Which of 10 crystals of space group I-4 that contain sulfur had a band gap of 2.919 eV, within 0.090 eV? To find out, we calculated the band gap of one candidate at a time, using PBEsol in VASP. The mean atomic mass of each candidate was known beforehand and is listed below.

\begin{tabular}{lr}
\hline
candidate & mean atomic mass (u) \\
\hline
ZrHf2TiS8 & 62.71 \\
LiSiBS4 & 24.87 \\
TlFeAg2S4 & 75.53 \\
GaCdSbS4 & 61.73 \\
SiGeS4 & 38.16 \\
AlAgSiS4 & 41.60 \\
NaGaSnS4 & 48.52 \\
InCdSbS4 & 68.18 \\
Li2AlBS4 & 22.49 \\
AlCdSbS4 & 55.63 \\
\hline
\end{tabular}

Among crystals of space group I-4 that contain sulfur, a higher mean atomic mass had mostly gone together with a smaller band gap in earlier results. This pattern helped us decide which candidate to try.

Our first calculation was for AlAgSiS4, which gave 2.785 eV. Too low. We moved to a crystal with a lower mean atomic mass and chose SiGeS4, at 38.16 u. Its result was 2.276 eV. The result for SiGeS4 moved away from the target, against the rule of thumb. So the mean atomic mass was not all that mattered. We continued the search. Since the value was too low, the next candidate needed a lower mean atomic mass. We took LiSiBS4 (24.87 u), which gave 2.915 eV. That was close enough, and we had found the crystal we were after.